Here the question was which of 13 crystals of four elements reaches an effective hole mass of 0.626 mₑ, to within 0.090 mₑ. The candidates were done one after another with r2SCAN in GPAW.

Here is the band gap of each candidate, taken from earlier calculations:

\begin{tabular}{lrr}
\hline
candidate & structure & band gap (eV) \\
\hline
Si2GeCO8 & C2 & 5.399 \\
CsRbPt3S4 & Cmmm & 1.742 \\
Zn2SiGeSb4 & Pc & 0.323 \\
LaScAl2O6 & P-3m1 & 3.999 \\
Rb2Pt3Se2S2 & Cmmm & 1.417 \\
Al6Sb4AsP & Pm & 0.931 \\
V4WMoO16 & C2 & 1.186 \\
ZnInAsSe & R3m & 0.626 \\
Cs2PdPt2Se4 & Fmmm & 1.006 \\
ZrGeSn2O8 & Cmm2 & 2.587 \\
MgPb2TeSe2 & Immm & 0.527 \\
BaTiSO2 & P4/mmm & 0.854 \\
NaCNO & R3m & 5.009 \\
\hline
\end{tabular}

A helpful pattern from earlier work on crystals of four elements is that those with a larger band gap mostly have a larger effective hole mass. We can use that to decide which candidate to try.

1. For the first run I took CsRbPt3S4, and the result is 1.234 mₑ.
2. This is more than the target, which points toward a smaller band gap. ZnInAsSe, with 0.626 eV, gives 0.135 mₑ.
3. From a linear estimate based on the last two results, a band gap of about 1.125 eV is needed. Among the remaining crystals V4WMoO16, at 1.186 eV, is nearest to that. It gives 1.894 mₑ.
4. A linear estimate from the last two runs gives a band gap of roughly 0.782 eV. The nearest crystal still available is BaTiSO2 (0.854 eV), with a result of 0.606 mₑ.

This crystal is the answer, since its result is within the tolerance of the target.